Matching a wanted density of states near the Fermi level among crystals that contain titanium

I had 8 crystals that contain titanium and wanted one with a density of states near the Fermi level of 1.101 states/eV per atom, give or take 0.030 states/eV per atom. Using LDA+SOC in Elk 10.4.9, I calculated the density of states near the Fermi level for one candidate after another. The geometries were relaxed beforehand, using PBEsol. The mean atomic mass is already known for all candidates, as listed here:

```
candidate   structure  mean atomic mass (u)
TiN         rock salt                 30.94
TiZn3      Cu3Au type                 61.00
TiAlCuW         F-43m                 80.56
TiNi        CsCl type                 53.28
TiAlIrW         F-43m                112.73
TiAlRuW         F-43m                 89.94
TiC         rock salt                 29.94
TiGaNi2       Heusler                 58.74
```

For crystals that contain titanium, earlier results show a clear tendency: a higher mean atomic mass mostly comes with a higher density of states near the Fermi level. I let this guide the choice.

I began with TiZn3 and got 0.773 states/eV per atom. Since the value is too low, I chose TiAlRuW, with a mean atomic mass of 89.94 u, which is higher. The result is 1.091 states/eV per atom. That value is what I was looking for, so the search ends with this crystal.